## Finding the biaxial strain in the (0001) plane at which CuCl (wurtzite) reaches a wanted in-plane stress

This search targets an in-plane stress of -0.35 GPa (within 0.07 GPa) for CuCl (wurtzite), varying the biaxial strain in the (0001) plane. All runs use GFN1-xTB in tblite 0.8.0. Runs can be performed at -1, -0.5, +0.5 and +1 %, but not at any intermediate setting.

The first calculation, at +1 %, yields 0.74 GPa. The value we have is too high, and more stretching needs more tensile stress. This places the next run at -0.5 %, which returns -0.36 GPa. This matches the target of -0.35 GPa within the tolerance, so the search ends. By interpolation, the setting for exactly -0.35 GPa is close to -0.486 %.